For PbF2 (P2_12_12_1), I look for the shear strain between [100] and [010] that brings the band gap to 3.979 eV, with a tolerance of 0.005 eV. Each run is a PBEsol calculation in GPAW. The settings at which I am able to carry out runs are 0, +2.25, +4.5 and +6.75 %.

The first run, at 0 %, gives 4.087 eV.

At the extreme setting I started from, the result was too high. With just one direction left open, +4.5 % is next, and it gives 4.017 eV.

From the last two runs, a straight line suggests about +6.9 %. I take +6.75 %, the nearest available setting, which gives 3.979 eV.

This is within the tolerance, so the search ends here.